A search over the biaxial strain in the (001) plane for a desired density in GaAlSb2 (P-4m2)

For GaAlSb2 (P-4m2), the biaxial strain in the (001) plane is to be found at which the density equals 4.91 g/cm³ within 0.01 g/cm³. To this end, a series of calculations is performed in CP2K with LDA. Runs were possible at 0, +0.75, +1.5 and +2.25 % only, and the discussion below is confined to these settings.

Beginning at 0 %, the first run returns 5.03 g/cm³. At +0.75 %, the calculation gives 4.99 g/cm³. This setting was selected because the preceding value was too high and because stretching a crystal usually lowers its density.

A linear estimate based on the last two runs places the target near +2.25 %. The closest setting that can be used is +2.25 %, and there the result is 4.91 g/cm³. With 4.91 g/cm³ at +2.25 %, the target of 4.91 g/cm³ is met, and the search ends after three runs.